Tuning the density of states near the Fermi level of InAs (rock salt) by thickness of a film with (110) faces

This study addressed the thickness of a film with (110) faces required for a density of states near the Fermi level of 0.47 states/eV per atom in InAs (rock salt), within 0.01 states/eV per atom. The density of states near the Fermi level was calculated with r2SCAN using the unnamed plane-wave code. Only the settings 4, 8, 12 and 16 Å were available for the calculations.

A first calculation was performed at 16 Å and yielded 0.53 states/eV per atom. An extreme setting was used first, and its result was too high. This left settings on one side only. Of these, 8 Å was calculated next, with a result of 0.34 states/eV per atom. Because the target lay between the results at 8 Å and 16 Å, the search continued at 12 Å, which gave 0.46 states/eV per atom. The result was accordingly accepted as matching the target of 0.47 states/eV per atom, and the search was stopped.